Finding the pressure that gives SrZn2P2 (P-3m1) its wanted lattice parameter c

This search asks at which pressure SrZn2P2 (P-3m1) reaches a lattice parameter c of 6.90 Å, within 0.02 Å. SIESTA 5.4.2 with vdW-DF-C09 supplies the values. The available runs use 0, 3, 6 and 12 GPa, and nothing lies in between.

A first run at 0 GPa returns 7.02 Å.

At this point the value is too high. The next run uses 6 GPa, because pressure usually shortens the lattice parameters, and it gives 6.85 Å.

From a straight line through the last two points, the target lies at about 4.2 GPa. The nearest setting, 3 GPa, gives 6.93 Å.

Neither 3 GPa nor 6 GPa reaches the target within the tolerance, although their results lie on either side of 6.90 Å, and no setting exists between them. The search therefore reports 3 GPa, the closer of the two, with 6.93 Å. Connecting the two results by a straight line gives about 4.1 GPa for the target.